The task is to pick out, from 12 crystals of three elements, a crystal whose transverse speed of sound is 1.4 km/s within 0.1 km/s. Candidates are run one after another with PBE+D3(BJ) in CP2K 2026.2.

Table of volumes per atom for the candidates, taken from earlier calculations:

```
candidate                   volume per atom (Å³)
AlBAs2 (P-4m2)                            18.070
Zn3SeS2 (I-4m2)                           20.616
Sr3PbO (Pm-3m)                            27.831
BaHgO2 (R-3m)                             24.727
CsPbBr3 (cubic perovskite)                41.747
InBAs2 (P-4m2)                            20.394
LiZnAs (half-Heusler)                     16.880
CsPbCl3 (cubic perovskite)                36.394
ZnSiN2 (R3m)                              10.575
BPO4 (I-4)                                10.491
Sr3BiN (Pm-3m)                            28.514
In4SbP3 (I-42m)                           27.922
```

In earlier results for crystals of three elements, a lower transverse speed of sound was mostly found together with a larger volume per atom. This steers the choice.

Began with Zn3SeS2 and got 2.6 km/s.

That is above the target. Moved to a larger volume per atom with In4SbP3, at 27.922 Å³. Result: 2.3 km/s.

Going to a larger volume per atom because the value is too high: CsPbCl3, volume per atom 36.394 Å³, result 1.6 km/s.

From a linear estimate the target should lie at a volume per atom of about 38.815 Å³. The nearest candidate still untried is CsPbBr3, at 41.747 Å³, which gives 1.4 km/s.

This crystal meets the target of 1.4 km/s. Search ended after four runs.